Worked example: searching films that contain tantalum for a given density of states near the Fermi level

Problem: which of 11 films that contain tantalum has a density of states near the Fermi level of 0.382 states/eV per atom, within 0.020 states/eV per atom? The density of states near the Fermi level is calculated for one candidate at a time with PBE in GPAW 26.7.0. Here are the candidates together with their mean nearest-neighbour distance, taken from earlier calculations.

\begin{tabular}{lrrr}
\hline
candidate & crystal structure & film & mean nearest-neighbour distance (Å) \\
\hline
TaSi2(0001) & P6\_222 & 11.0 Å & 2.5980 \\
TiTaNbC3(110) & I4mm & 4.4 Å & 2.1458 \\
TaNb2Si6(0001) & – & 13 Å, Ta at the surface & 2.5988 \\
TaW2Si6(001) & Fmmm & 6.9 Å & 2.5561 \\
TaNb2C3(10-10) & P-3m1 & 8.2 Å & 2.0934 \\
Ta2V3Si(10-10) & P6\_3/mmc & 8.6 Å & 2.5390 \\
Ta2VC3(001) & Immm & 18.6 Å & 2.1541 \\
Ta2VSi6(001) & C222 & 6.5 Å & 2.5560 \\
ZrHf2TaSi4(100) & – & 11 Å, Ta at the surface & 2.6263 \\
Ta2NbTe6(010) & Cm & 5.4 Å & 2.6909 \\
TiTaSi4(010) & P2\_1/m & 7.2 Å & 2.4803 \\
\hline
\end{tabular}

For films that contain tantalum, a larger mean nearest-neighbour distance mostly goes with a higher density of states near the Fermi level, as earlier results show. We use this to choose.

1. To start, we take Ta2V3Si(10-10), which gives 1.196 states/eV per atom.
2. Too high, then. Next is TaNb2C3(10-10), whose mean nearest-neighbour distance of 2.0934 Å is smaller, and it yields 0.376 states/eV per atom.

Since this crystal meets the target, the search is complete after two runs.